We want the strain normal to the plane of WSnO5 (Pm) at -0.4 %, within 0.1 %. Calculations with SevenNet-l3i5 in SevenNet tell us which biaxial strain in the (001) plane achieves this. We treat the settings as a discrete list: -1.6, -0.8, +0.8 and +1.6 %. A run at any value outside this list is not possible.

A first calculation at +1.6 % gives -0.8 %. The last value is too low, and a crystal that is stretched in a plane usually gets thinner across it. So we step to +0.8 %, where the calculation returns -0.4 %. This result meets the target within the tolerance, and the search ends.